### Setting the volume per atom of GeSnSeS3 (P3m1) by variation of biaxial strain in the (0001) plane

For GeSnSeS3 (P3m1), the biaxial strain in the (0001) plane is varied until the volume per atom comes to 20.36 Å³ within 0.06 Å³. Method: PBE+D3(BJ), program: GPAW 26.7.0. No settings other than -4.5, -3, -1.5 and 0 % can be run.

The first run is made at -3 %. Result: 20.78 Å³. Because stretching a crystal usually gives it more volume, and the value obtained so far is too high, the search was moved to -4.5 %. This run gave 20.33 Å³.

This falls within the tolerance, so no further settings were tried. For exactly 20.36 Å³, interpolation between runs gives about -4.40 %.